The following runs, performed with PBEsol in Quantum ESPRESSO, seek the biaxial strain in the (100) plane that brings the maximum zone-centre phonon frequency without LO shift of NbAlO4 (Pnc2) to 888 cm⁻¹, with a tolerance of 2 cm⁻¹. Calculations are available only at the following settings: -2.25, -1.5, -0.75 and 0 %.

The search begins at 0 %, where the result is 866 cm⁻¹. At the extreme setting used first, the value was too low. This leaves only the settings on one side to be tried. The run at −0.75 % gives 877 cm⁻¹.

Linear estimation from the two latest results suggests a setting of about −1.50 %. The nearest one available, −1.5 %, returns 888 cm⁻¹. The result is within the tolerance, so no further run is needed. In total, three runs were made.